The question is at which pressure the lattice parameter c of Ge (P6_3/mmc) reaches 13.1931 Å, within 0.0200 Å. We answer it with SevenNet-0 calculations in SevenNet. The set of possible runs is limited to 0, 1.5, 3 and 6 GPa.

Starting at 0 GPa, the result is 13.3914 Å.

The value so far is too high. We know that pressure usually shortens the lattice parameters, so the next setting should lie on the side that corrects this. That points to 1.5 GPa, which gives 13.2881 Å.

A linear estimate from the last two points puts the target near 2.9 GPa. So we go to 3 GPa, the closest available setting, and get 13.2017 Å.

Since this is within the tolerance of the target value, there is no need for another run.